# Locating the target Young's modulus in a screen of crystals of 5 elements

We look for a crystal among 12 crystals of 5 elements with a Young's modulus of 129.0 GPa, to within 7.0 GPa. Each run covers one candidate, with MACE-MPA-0 in MACE.

Earlier calculations give the following mean nearest-neighbour distance for the candidates:

| candidate | structure | mean nearest-neighbour distance (Å) |
|---|---|---|
| Ba4Zr2HfTiO12 | I4/mmm | 2.2330 |
| Ta3Nb4VC6N2 | Cm | 2.1953 |
| Al2GaSb3As4P2 | Cm | 2.5076 |
| InFeCo4NiSb | R-3m | 2.5305 |
| CaHfTiPbO6 | Pm | 2.0344 |
| Si2Ge2SN4O | Cm | 1.7866 |
| AlGaInSb2As | C222 | 2.7742 |
| Mg3HgTe2SeS | P3m1 | 2.6481 |
| ScAl2InCd2O8 | Pm | 2.0022 |
| BaSrHfTiO6 | Pmmm | 2.1817 |
| AlGa3InAs4N | Cm | 2.3066 |
| Al4Ga4AsP3N4 | R3m | 2.0552 |

For crystals of 5 elements, earlier results link a larger mean nearest-neighbour distance mostly to a lower Young's modulus. The next candidate is chosen accordingly.

1. Starting with Ba4Zr2HfTiO12, we obtain a Young's modulus of 227.8 GPa.
2. Above target. The next candidate, InFeCo4NiSb, has a larger mean nearest-neighbour distance of 2.5305 Å and gives 123.0 GPa.

With the target, 129.0 GPa, met, this is the crystal sought. The search ends after two runs.